The aim was a minimum direct gap of 2.80 eV for HfSnS4 (P3m1), within 0.01 eV, by varying the shear strain between [1-100] and [11-20]. Calculations used GLLB-SC in GPAW. Structural relaxation had been done with r2SCAN+D3(BJ) before these calculations. Only 0, +0.75, +1.5 and +2.25 % are available as settings for the runs.

The first run, at 0 %, gives 2.85 eV.

The first run, at one end of the range of settings, gave a value above the target. All remaining settings lay on one side of it. We therefore ran +1.5 % next, which gave 2.80 eV. At +1.5 %, the value of 2.80 eV meets the target of 2.80 eV.